Which of 13 crystals that contain yttrium has a Young's modulus of 44 GPa, within 9 GPa? We calculate the Young's modulus of one candidate at a time with PBEsol in VASP 6.6.1.

Each candidate's volume per atom comes from earlier calculations and appears in the table below.

```
candidate  structure  volume per atom (Å³)
Y4SeS3         Pm-3m                 21.02
YAgSe2          P3m1                 25.25
Y3BiSeSO4       Amm2                 16.96
LuYO3         P2_1/m                 12.70
YSc2InN4        C2/m                 12.32
YCuAs2        P4/nmm                 18.12
YScInN3         I4mm                 12.78
YTaO4           P2/c                 12.11
YCuTeO          Pmm2                 20.34
YNi2B2C       I4/mmm                 10.56
Y3Si2I         P-3m1                 26.21
Y2CuIr        P4/mmm                 19.64
Na2YTe2F        Cmmm                 27.84
```

The search draws on a trend in earlier results for crystals that contain yttrium. Those with a larger volume per atom mostly show a lower Young's modulus. For YCuAs2, the first candidate, the calculation returns 146 GPa. To bring the value down, we try YAgSe2, with a volume per atom of 25.25 Å³, which is larger. It returns 43 GPa. That matches the target of 44 GPa, and the search ends after two runs.